## Screening crystals that contain sulfur for a desired minimum direct gap

Which of 13 crystals that contain sulfur has a minimum direct gap of 1.3 eV, within 0.1 eV? The minimum direct gap is calculated with LDA in GPAW 26.7.0, one candidate at a time. Structural relaxation had been carried out earlier with r2SCAN, not with the method of these calculations. Known values of the mean atomic mass for the candidates are as follows.

| candidate | mean atomic mass (u) |
|---|---|
| Ge2Bi2Te3S2 (Cm) | 112.24 |
| Zn3CdSeS3 (R3m) | 60.46 |
| MgZn2CdS4 (Cm) | 49.46 |
| Lu2BeP2S (P-6m2) | 75.49 |
| Mg3ZnSe2S2 (P3m1) | 45.04 |
| Cd2Pb6Se5S3 (Pm) | 122.44 |
| MgS (rock salt) | 28.18 |
| ZnHgS2 (P6_3mc) | 82.52 |
| GaCuS2 (I-42d) | 49.35 |
| Ag2S (Cmcm) | 82.60 |
| ZnCd2HgS4 (Pm) | 77.38 |
| ZnCdSeS (R3m) | 72.21 |
| LiMg2InS4 (I-42m) | 37.33 |

Among crystals that contain sulfur, a higher mean atomic mass has in earlier results mostly gone with a smaller minimum direct gap. The search makes use of this.

The first candidate is MgZn2CdS4, whose minimum direct gap comes out as 1.7 eV. This is too high, so a crystal with a higher mean atomic mass is taken next: Zn3CdSeS3, whose mean atomic mass is 60.46 u. It gives 1.2 eV. This matches the target of 1.3 eV within the tolerance, so the search is complete.